Selecting among crystals of four elements by effective electron mass

Among 8 crystals of four elements, one is sought whose effective electron mass is 0.151 mₑ, within 0.006 mₑ. Each candidate is calculated in turn, using HSE06 in VASP.

The table below lists the band gap of each candidate. These values come from earlier calculations.

```
candidate              band gap (eV)
Cd4SiGeO8 (P2/m)               2.432
AlCd2AuTe4 (I-42m)             1.269
HfZn2SnO6 (R3)                 4.264
ZnSiBiSb (I2_12_12_1)          0.407
ZnHgSeS (P3m1)                 1.227
ZnSiSbAs (C2)                  1.065
AlCuHg2Se4 (I-4)               0.873
AlCdAgTe3 (Cm)                 1.280
```

Earlier results for crystals of four elements show that those with a larger band gap mostly have a larger effective electron mass. This guides the choice. The search starts with AlCd2AuTe4. It gives 0.093 mₑ. Since this is too low, Cd4SiGeO8 is chosen next. Its band gap, 2.432 eV, is larger. It gives 0.226 mₑ. Since this is too high, AlCdAgTe3 is chosen next. Its band gap, 1.280 eV, is smaller. It gives 0.132 mₑ. No crystal met the target. The search rule and the computed values together suggest a band gap of 1.280 eV to 2.432 eV. Every untried candidate lies outside this range. In total, three runs were made. The closest result was 0.132 mₑ, obtained for AlCdAgTe3.